Here I determine the pressure at which Os (hcp) reaches a Fermi velocity of 8.299 ×10⁵ m/s, within 0.007 ×10⁵ m/s, by calculation with r2SCAN in VASP. The settings available to me are 0, 1.5, 3 and 6 GPa, and nothing in between.

Starting at 0 GPa, I get 8.158 ×10⁵ m/s. I began with the setting at the end of the range. The value there is too low, so the remaining candidates all lie on one side, and I continue with 1.5 GPa, which gives 8.193 ×10⁵ m/s. I draw a straight line through the last two results. It meets the target near 6.0 GPa, so I run at 6 GPa, the closest setting, and get 8.296 ×10⁵ m/s. The run at 6 GPa gives 8.296 ×10⁵ m/s, which lies within the tolerance. So the answer is 6 GPa, found in three runs.